### Choosing the pressure that gives TiRuCN (P6_3mc) a wanted density

The question here is at which pressure the density of TiRuCN (P6_3mc) reaches 6.944 g/cm³, within 0.020 g/cm³, and we answer it with r2SCAN calculations in VASP 6.6.1. What we have to work with is a fixed set of settings, namely 0, 2, 4 and 6 GPa.

First we try 0 GPa. That gives 6.812 g/cm³. What we have so far is too low. Physics helps here: pressure raises the density. Following that, the next setting is 4 GPa, and it gives 6.999 g/cm³.

The linear estimate from the last two runs is about 2.8 GPa. We take 2 GPa, as close as we can get, which gives 6.909 g/cm³. The target of 6.944 g/cm³ lies between the results for the neighbouring settings 2 GPa and 4 GPa, and since there is nothing available between them and neither result is within the tolerance, no setting meets the target. The closest is 2 GPa, with 6.909 g/cm³. A straight line between the two would hit the target at about 2.8 GPa.